# Choosing one of the films with (010) faces by its electron affinity

The question here was which of the 9 films with (010) faces reaches an electron affinity of 3.15 eV to within 0.07 eV. I used LDA in GPAW and calculated the candidates one after the other. Before these calculations, I had relaxed the crystal structures with PBEsol. The table below lists the band gap of each candidate, taken from earlier calculations.

| candidate | crystal structure | film | band gap (eV) |
|---|---|---|---|
| ZrHfO4(010) | P2_1/m | 3.6 Å | 3.5 |
| AgBiO2(010) | C2/m | 3.5 Å | 1.9 |
| Ge2N2O(010) | Cmc2_1 | 11.6 Å | 1.9 |
| Bi2Se3(010) | Pnma | 6.2 Å | 1.0 |
| Li4TaAlO6(010) | Amm2 | 15.5 Å | 3.1 |
| Si2GeN4(010) | P2_1/m | 4.5 Å | 0.6 |
| Al2GaSb3(010) | Imm2 | 19.6 Å | 0.6 |
| Sn2Pb3Te3Se2(010) | Imm2 | 6.3 Å | 0.7 |
| HfSnS3(010) | Pnma | 5.5 Å | 1.5 |

Among films with (010) faces, a larger band gap mostly goes with a smaller electron affinity, according to earlier results. This helped me decide which candidate to try.

The first candidate I calculated was Ge2N2O(010), and its electron affinity came out as 4.89 eV. Since the result was above the target, I moved to a larger band gap and tried ZrHfO4(010) (3.5 eV), which gave 3.10 eV. This crystal is the one I was looking for, so the search ended there.